## The pressure at which NaHg (Cmcm) attains a prescribed lattice parameter c

We determine the pressure for which the lattice parameter c of NaHg (Cmcm) comes to 5.09 Å, within 0.01 Å, by a sequence of calculations with PBEsol in Quantum ESPRESSO. At settings other than 0, 1, 2, 3 and 4 GPa, no runs could be done.

At 0 GPa, the first calculation yields 5.14 Å.

The current result is too high, and pressure usually shortens the lattice parameters. This fixes the side on which the next setting is chosen. At 2 GPa the calculation gives 5.09 Å. This result is close enough to the target of 5.09 Å, so the search stops here, after two runs in total.